**Tuning the mean nearest-neighbour distance of YNiSb (half-Heusler) by strain along [001] under uniaxial stress**

I sought the strain along [001] under uniaxial stress at which the mean nearest-neighbour distance of YNiSb (half-Heusler) comes to 2.693 Å with a tolerance of 0.001 Å, running LDA calculations in GPAW 26.7.0 at several settings. Calculations are available only at the following settings: -1.5, 0, +1.5 and +3 %.

The first run, at +3 %, gives 2.702 Å. The value so far is too high. Since stretching a crystal usually moves its atoms apart, I move to 0 %, which gives 2.685 Å. On a linear estimate from the last two runs, the target lies at about +1.4 %. The next run was therefore at +1.5 %, which is as close as the settings allow, and it gives 2.693 Å. That is close enough to 2.693 Å, and the search is complete.